**Screening crystals that contain calcium for a chosen minimum direct gap**

Among 11 crystals that contain calcium, we look for a minimum direct gap of 7.41 eV within 0.20 eV. Candidates are run one after another, with PBE+D3(BJ) in CP2K 2026.2.

The table lists the known mean atomic mass of every candidate.

| candidate | mean atomic mass (u) |
|---|---|
| Ca2TeSe (P4/mmm) | 71.7 |
| Ca2SnPbF8 (P4mm) | 46.5 |
| Ca4Sb2O (I4/mmm) | 60.0 |
| Ca2TeSe (P4/nmm) | 71.7 |
| CaCd2P2 (P-3m1) | 65.4 |
| SrCaF4 (P4/nmm) | 33.9 |
| CaF2 (fluorite) | 26.0 |
| CaHF (half-Heusler) | 20.0 |
| Ca2BrN (R-3m) | 43.5 |
| Ca2Si (Pnma) | 36.1 |
| CaSnNCl (R3m) | 52.1 |

Among crystals that contain calcium, mean atomic mass and minimum direct gap mostly move in opposite directions: a higher mean atomic mass tends to mean a smaller minimum direct gap. This guides our choice.

The search begins with Ca2SnPbF8. The result is 3.39 eV. Below target. CaF2 has a lower mean atomic mass, 26.0 u, and gives 7.42 eV. That is the crystal we were after. The search ends.